For ZrSnO4 (P-3m1), we look for the biaxial strain in the (0001) plane that brings the band gap to 3.23 eV, within 0.04 eV. Each setting is calculated with G0W0@PBE, using VASP 6.6.1. The crystal structures were relaxed beforehand with PBE+D3(BJ), a different method from the one used for these values. Possible runs are restricted to the settings -1.5, -0.75, 0, +0.75 and +1.5 %.

A first calculation at 0 % gives 3.58 eV. The value is above the target. With a single point the direction is not yet known, so we try +0.75 % next and get 3.41 eV. Drawing a straight line through the last two points puts the target near +1.54 %. We run at +1.5 %, the closest setting, and get 3.23 eV. That is close enough to the target 3.23 eV, and the search ends after three runs.